The aim is to identify, among 15 crystals of space group Cm, a crystal whose maximum zone-centre phonon frequency without LO shift is 416 cm⁻¹ to within 30 cm⁻¹. Candidates are calculated one after another with PET-MAD-S 1.6 using UPET. Each candidate's volume per atom has already been calculated. The values are given in the table below.

| candidate | volume per atom (Å³) |
|---|---|
| NbMoN2 | 10.439 |
| Ge2Bi2Se5 | 28.090 |
| Ga2B3N5 | 7.814 |
| Mg2Hg2TeSe3 | 29.561 |
| Sn4TeSe2S5 | 25.661 |
| TaNb5P6 | 15.941 |
| AlInBP3 | 18.636 |
| InB5N6 | 7.857 |
| AlGa2AsP2 | 21.147 |
| YSc4Al2InN8 | 13.918 |
| NbVWO8 | 13.409 |
| TaW2SiGe5 | 15.088 |
| HfW2MoSi5 | 14.560 |
| VGaSb4Se10 | 28.883 |
| Ga3SbAsP | 23.723 |

For crystals of space group Cm, earlier results indicate that volume per atom and maximum zone-centre phonon frequency without LO shift mostly move in opposite directions. Candidates with a larger volume per atom are therefore expected to have a lower maximum zone-centre phonon frequency without LO shift.

Calculated first, Mg2Hg2TeSe3 has a maximum zone-centre phonon frequency without LO shift of 287 cm⁻¹. Too low, so the search moves to a smaller volume per atom. Sn4TeSe2S5, with 25.661 Å³, gives 308 cm⁻¹. This result is too low. A crystal with a smaller volume per atom is therefore next. This is Ga3SbAsP, with a volume per atom of 23.723 Å³. It gives 345 cm⁻¹. The straight line through the two most recent results reaches the target at a volume per atom of about 20.004 Å³. AlGa2AsP2, whose volume per atom of 21.147 Å³ is nearest, yields 424 cm⁻¹. With this result the target of 416 cm⁻¹ is met within the tolerance, and this crystal is therefore the answer.